Target: a maximum zone-centre phonon frequency without LO shift of 451 cm⁻¹, within 10 cm⁻¹. Candidates: 9 elemental crystals. Each is calculated in turn with SevenNet-0, using SevenNet 0.13.0.

The mean nearest-neighbour distance of each candidate is known from earlier calculations and listed below.

| candidate | mean nearest-neighbour distance (Å) |
|---|---|
| Nb (hcp) | 2.898 |
| Ru (hcp) | 2.666 |
| Ag (hcp) | 2.944 |
| Si (I4/mmm) | 2.350 |
| Pt (hcp) | 2.807 |
| Ta (hcp) | 2.952 |
| C (diamond) | 1.546 |
| Cu (hcp) | 2.554 |
| Fe (hcp) | 2.411 |

Guide: among elemental crystals, earlier results link a larger mean nearest-neighbour distance with a lower maximum zone-centre phonon frequency without LO shift in most cases.

The first candidate is C. Its maximum zone-centre phonon frequency without LO shift comes out as 1102 cm⁻¹. Too high, so next a crystal with a larger mean nearest-neighbour distance: Cu, at 2.554 Å. It gives 237 cm⁻¹. A straight line through the last two results puts the target at a mean nearest-neighbour distance of about 2.305 Å. Of those left, Si (2.350 Å) is nearest and gives 453 cm⁻¹. This crystal meets the target 451 cm⁻¹, and the search ends.